The aim is to find the pressure at which LaScO3 (P-6m2) reaches a lattice parameter c of 2.9869 Å, to within 0.0010 Å. We use vdW-DF-C09 calculations, run in SIESTA. The workflow supports runs at 0, 1.5, 3 and 6 GPa and at no other settings.

To begin with, we calculate at 1.5 GPa and get 3.0086 Å. With the value too high at this point, the physics helps: pressure usually shortens the lattice parameters. Following that, the next setting is 3 GPa, which gave 3.0004 Å. A straight line through the last two runs reaches the target at about 5.5 GPa. The nearest available setting is 6 GPa, which gives 2.9868 Å. We have our answer: 6 GPa, with a result of 2.9868 Å. That took three runs.